At which strain along [11-20] under uniaxial stress does the volume per atom of Ge4SnTe4S (R3m) come to 27.18 Å³, within 0.01 Å³? Calculations with rev-vdW-DF2, carried out in VASP 6.6.1, are used to answer this. A run may be performed at each of the settings 0, +0.5, +1 and +1.5 %, but at no other setting.

The initial calculation at +1 % yields 27.21 Å³. The result so far is too high, and since stretching a crystal usually gives it more volume, the setting 0 % is the appropriate next step. It gives 27.12 Å³. A straight line through the last two runs reaches the target at about +0.67 %. The nearest available setting is +0.5 %, which gives 27.17 Å³. The target is reached at +0.5 %, where the result is 27.17 Å³. This required three runs.